### Tuning the minimum optical phonon frequency of FeNi (P4/mmm) by strain along [001] under uniaxial stress

I want to find the strain along [001] under uniaxial stress at which FeNi (P4/mmm) has a minimum optical phonon frequency of 213.3 cm⁻¹, within 0.7 cm⁻¹. For this, I run PBEsol calculations in GPAW. The set of settings I can compute is fixed to -1.6, -0.8, 0, +0.8 and +1.6 %, and no other setting can be checked.

Run 1 is at 0 %. It gives 217.2 cm⁻¹. Too high so far. Since a single point does not tell me the direction, I run at +1.6 % as well and obtain 210.2 cm⁻¹. The linear estimate from the last two runs is about +0.89 %. The closest setting is +0.8 %. It gives 213.7 cm⁻¹. This is within the tolerance, so I stop here.